Finding the strain along [100] under uniaxial stress at which ScAl2GaN4 (P4mm) reaches a target density

The density of ScAl2GaN4 (P4mm) depends on the strain along [100] under uniaxial stress. Using PET-OMat-S in UPET 0.3.1, we search for the setting that brings it to 4.873 g/cm³, within 0.006 g/cm³. Only the settings -3, -2, -1 and 0 % can be used in the calculations.

We begin at 0 % and obtain 4.825 g/cm³. It is known that stretching a crystal usually lowers its density. With the present value too low, the search therefore continues with -2 %, and the result is 4.888 g/cm³. The runs at -2 % and 0 % fall on either side of the target, so we continue at -1 % and obtain 4.857 g/cm³. The results for the neighbouring settings -2 % and -1 % enclose the target of 4.873 g/cm³, but both miss the tolerance. Of the two, -2 % is closer, at 4.888 g/cm³. A linear fit between them suggests that the target would be met at about -1.5 %.